Biaxial strain in the (001) plane and the mean nearest-neighbour distance of SnPb4Te2S3 (I4mm)

In this example, runs with LDA in VASP 6.6.1 are made at different settings of biaxial strain in the (001) plane until the mean nearest-neighbour distance of SnPb4Te2S3 (I4mm) lies within 0.0010 Å of 2.8975 Å. Only the settings -1.5, 0, +1.5 and +3 % can be computed.

At 0 %, the starting point, the result is 2.8854 Å.

The value so far is too low. Since stretching a crystal usually moves its atoms apart, the next setting is +1.5 %, which gives 2.8934 Å.

The last step went in the right direction but not far enough. The next run is at +3 %, further on, and gives 2.8971 Å.

This agrees with the target of 2.8975 Å to within the tolerance, which ends the search after three runs.

For reference, the runs described so far are listed below in chronological order.

```
strain (%)	mean nearest-neighbour distance (Å)
0	2.8854
1.5	2.8934
3	2.8971
```